# A wanted minimum direct gap among crystals that contain bismuth

Target: a minimum direct gap of 2.09 eV, within 0.10 eV. Candidates: 14 crystals that contain bismuth. I calculate them one by one with r2SCAN+rVV10, in the unnamed plane-wave code. I start from the mean nearest-neighbour distances calculated earlier for each candidate.

```
candidate       structure  mean nearest-neighbour distance (Å)
GeBi4Te7            P-3m1                                3.058
Li2VBiO6               R3                                1.909
CdBiClO2             Cmcm                                2.426
LaBiS2O            P4/nmm                                2.517
BiSbS3                 Cm                                2.540
Sr2NbBiO6            Amm2                                2.024
YNiBi        half-Heusler                                2.780
LaNiBi       half-Heusler                                2.889
BaBiClO2             Cmcm                                2.497
GaGeBi3Se7           P3m1                                2.781
NbPb2BiO6            Pmm2                                2.077
BiSb5Te6Se3            Cm                                2.985
BiVO4              P4/nbm                                1.849
Li2NbBiO6              R3                                2.006
```

Previous results for crystals that contain bismuth link mean nearest-neighbour distance and minimum direct gap. Those with a larger mean nearest-neighbour distance mostly have a smaller minimum direct gap, and I choose on that basis.

1. I begin with YNiBi and get a minimum direct gap of 1.00 eV.
2. Too low a result was obtained, and the next candidate, CdBiClO2, was picked for its smaller mean nearest-neighbour distance of 2.426 Å. Its result is 2.12 eV.

So this is the one, and I stop here.